### Finding the biaxial strain in the (11-20) plane at which AlBP2 (P3m1) reaches a target volume per atom

The volume per atom of AlBP2 (P3m1) is to be brought to 15.906 Å³, within 0.020 Å³, by choosing the biaxial strain in the (11-20) plane. The calculations use VASP with PBEsol. Calculations can be done at -1, -0.5, 0, +0.5 and +1 % and at no other setting.

The first run, at -1 %, gives 15.549 Å³. It is known that stretching a crystal usually gives it more volume. With the current value too low, the search continues at -0.5 %, which yields 15.665 Å³. A linear estimate from the last two runs puts the target at about +0.54 %. The nearest available setting, +0.5 %, gives 15.905 Å³. The result lies close enough to 15.906 Å³, so the search stops after three runs.